Among 14 crystals of space group I4/mmm, we search for one with a formation energy of −1.830 eV/atom within 0.100 eV/atom, calculating each candidate separately with r2SCAN in VASP.

The mean atomic mass is already known for each candidate and is listed in the table below.

```
candidate,mean atomic mass (u)
In2TeO2,78
Zr3NbO8,41
Ag4Hg4Pd,149
TlO,110
Na2La2Si3O10,33
Cu2Pt2TeS3,93
Cd4Ag5,110
Mg2HgO3,50
HfV3N4,48
Ta2Cu3,111
BaIr2B2,109
ZrNi2Si2,53
Sr4P2O,61
La2YO2,80
```

The choice was guided by earlier results for crystals of space group I4/mmm, among which those with a higher mean atomic mass mostly also have a higher formation energy.

1. The first calculation, for Ag4Hg4Pd, gives −0.003 eV/atom.
2. Too high, so a crystal with a lower mean atomic mass is tried: Cu2Pt2TeS3, at 93 u, which gives −0.050 eV/atom.
3. Since the value is too high, the next candidate is Zr3NbO8, with a lower mean atomic mass of 41 u. Its result is −3.437 eV/atom.
4. A linear estimate from the last two results points to a mean atomic mass of about 66 u. The closest remaining candidate is Sr4P2O, with 61 u, which gives −1.783 eV/atom.

This crystal meets the target within the tolerance, which ended the search after four runs.